Here, 13 films with (11-20) faces are candidates, and the task is to find one whose ionisation energy is 4.865 eV, within 0.050 eV. Ionisation energy is calculated for each in turn with PBEsol in VASP. For the candidates, earlier calculations provide the band gap listed here.

```
candidate          crystal structure                    film  band gap (eV)
ZnHgS2(11-20)                    R3m                   5.9 Å           1.53
Ga3AlAs4(11-20)                  R3m                   4.0 Å           1.59
Cd4BiPCl2(11-20)                   –  9 Å, Bi at the surface           0.67
MgBeO2(11-20)                   P3m1                  13.5 Å           3.48
LiInTe2(11-20)                  P3m1                   9.0 Å           1.09
ZnSe(11-20)                 wurtzite                   7.9 Å           2.16
ScZnInO4(11-20)                  R3m                   8.5 Å           1.87
ScAlTeC(11-20)                   R3m                  11.4 Å           0.55
In2SbP(11-20)                    R3m                   8.7 Å           0.91
Al3Ga2AsP4(11-20)                R3m                   7.8 Å           1.15
GePb4Te4Se(11-20)                R3m                   4.4 Å           0.96
SnPbSeS(11-20)                  P3m1                   4.1 Å           1.36
MgZn2CdS4(11-20)                P3m1                   9.8 Å           2.28
```

In earlier results for films with (11-20) faces, crystals with a larger band gap mostly show a higher ionisation energy, and the candidates are chosen accordingly.

MgZn2CdS4(11-20) is the first candidate. Its ionisation energy is 5.993 eV. Too high. Next comes ScAlTeC(11-20), whose band gap is smaller at 0.55 eV, and it gives 4.393 eV. From a linear estimate through the last two results, the target lies near a band gap of 1.06 eV. The closest remaining candidate is LiInTe2(11-20), at 1.09 eV, giving 5.542 eV. Drawing a straight line through the last two results points to a band gap of about 0.77 eV. Cd4BiPCl2(11-20), with 0.67 eV, is nearest among those left and gives 4.750 eV. A straight line through the last two results puts the target at a band gap of about 0.73 eV. Of those left, In2SbP(11-20) comes nearest (0.91 eV), and it gives 4.861 eV. That value lies within the tolerance, and the search among crystals ends here after five runs.